**Screening films with (001) faces for a chosen electron affinity**

Which of 17 films with (001) faces has an electron affinity of 1.96 eV, within 0.10 eV? We calculate the electron affinity one candidate at a time with PW91 in GPAW. The structures were relaxed beforehand with PBEsol. The table lists the band gap of each candidate from earlier calculations.

| candidate | crystal structure | film | band gap (eV) |
|---|---|---|---|
| SnO2(001) | rutile | 9.6 Å | 0.667 |
| TiO2(001) | – | 9 Å, O at the surface | 2.670 |
| MnO2(001) | rutile | 5.7 Å | 0.167 |
| Ti2SeO3(001) | – | 9 Å, Se at the surface | 1.656 |
| ZrTiO4(001) | P2/c | 12.7 Å | 2.270 |
| Ti2SO3(001) | – | 9 Å, S at the surface | 1.997 |
| Te3Se2O10(001) | – | 9 Å, Se at the surface | 2.379 |
| ZnO(001) | rock salt | 14.9 Å | 0.874 |
| MgZr2O5(001) | Cmcm | 15.6 Å | 3.587 |
| MnWO4(001) | P2/c | 5.0 Å | 1.613 |
| Li2HIO(001) | Pnma | 9.7 Å | 3.795 |
| TeO2(001) | – | 9 Å, Te at the surface | 2.437 |
| Si2Te3O10(001) | – | 9 Å, Si at the surface | 3.337 |
| PbTe(001) | rock salt | 9.7 Å | 0.839 |
| PbSe(001) | rock salt | 9.2 Å | 0.689 |
| Si(001) | diamond | 16.3 Å, H-capped | 0.924 |
| ZnP2(001) | P4_12_12 | 4.6 Å | 1.536 |

Earlier results for films with (001) faces show that a larger band gap mostly goes with a smaller electron affinity. This guides the choice.

The first candidate is ZnP2(001). Its electron affinity comes out as 3.52 eV. Above target. Si2Te3O10(001) has a larger band gap, 3.337 eV, and gives 3.11 eV. This is too high, so we pick a crystal with a larger band gap: Li2HIO(001), at 3.795 eV. It gives 2.02 eV. This crystal is the one we were looking for.